Among 11 point defects in crystals that contain silicon, one with a maximum gap near the Fermi level of 1.634 eV is sought. The tolerance is 0.100 eV. Candidates are calculated one after the other with r2SCAN+rVV10 in the unnamed code.

For each candidate, the distance to the site's neighbours is known from previous calculations. The table collects these values.

| candidate | crystal structure | defect | mean distance to neighbours (Å) |
|---|---|---|---|
| ZnCu2SiTe4 | I-42m | Ag-doped, cell of 32 atoms | 2.72 |
| ZnSiN2 | Pna2_1 | Sn-doped, cell of 32 atoms | 2.01 |
| TiSiC2 | R3m | Zr-doped, −1% biaxial strain in the (0001) plane, cell of 64 atoms | 2.13 |
| Y2Si2O7 | C2/m | B-doped, cell of 33 atoms | 1.49 |
| HfSiC2 | P3m1 | Ga-doped, cell of 72 atoms | 2.11 |
| In4SiGe3O14 | R-3m | Sn-doped, cell of 44 atoms | 2.04 |
| Si2Ge3SnN8 | Pm | S-doped, cell of 28 atoms | 2.28 |
| SiS2 | CdI2 type | Se-doped, cell of 54 atoms | 2.42 |
| SiBi4Te7 | P-3m1 | 6.25% Pb | 3.19 |
| Cd2Si2As3P | C2 | S-doped, cell of 32 atoms | 2.50 |
| Si9Sn | R3m | Sb-doped, cell of 40 atoms | 2.56 |

Earlier results cover point defects in crystals that contain silicon. In them, a smaller maximum gap near the Fermi level usually accompanies a larger distance to the site's neighbours. That trend guides which candidate comes next.

A first calculation for Ag-doped ZnCu2SiTe4 gives 0.535 eV. The result is below the target. So a crystal with a smaller distance to the site's neighbours comes next: S-doped Si2Ge3SnN8, at 2.28 Å. It yields 2.236 eV. The last two results suggest, on a straight line, a distance to the site's neighbours of about 2.44 Å. The nearest candidate still open is Se-doped SiS2 (2.42 Å). Its result is 1.571 eV. That is the crystal looked for. No further candidates are needed.